Which of 9 films with (10-10) faces has an ionisation energy of 4.788 eV, within 0.080 eV? To find out, the ionisation energy was calculated for one candidate after another with PBE in GPAW. Before these calculations, the structures were relaxed using a different method, PBEsol.

For each of the candidates, the band gap is known from previous calculations. These values are given below.

| candidate | crystal structure | film | band gap (eV) |
|---|---|---|---|
| ZnTe(10-10) | P6_422 | 13.5 Å | 0.9 |
| Ga2InN3(10-10) | – | 8 Å, In at the surface | 0.3 |
| Cd4Se3S(10-10) | – | 15 Å, S at the surface | 1.1 |
| Ga2BN3(10-10) | – | 8 Å, B at the surface | 2.1 |
| BN(10-10) | wurtzite | 8.8 Å | 3.8 |
| K2HfSb2S6(10-10) | P-3 | 17.6 Å | 1.6 |
| PbSnS2(10-10) | R-3m | 7.1 Å | 0.7 |
| Al3In3SbAs3P2(10-10) | P31m | 6.2 Å | 0.9 |
| BaNaP(10-10) | P-62m | 6.8 Å | 0.5 |

Earlier results for films with (10-10) faces show that those with a larger band gap mostly have a higher ionisation energy, and this was used to guide the choice of candidates. For the first candidate, Cd4Se3S(10-10), the ionisation energy is 5.777 eV. The value is above the target, so the next candidate has a smaller band gap. This is Ga2InN3(10-10) (0.3 eV), which gives 4.765 eV. This is within the tolerance, so this crystal is the one that was being looked for.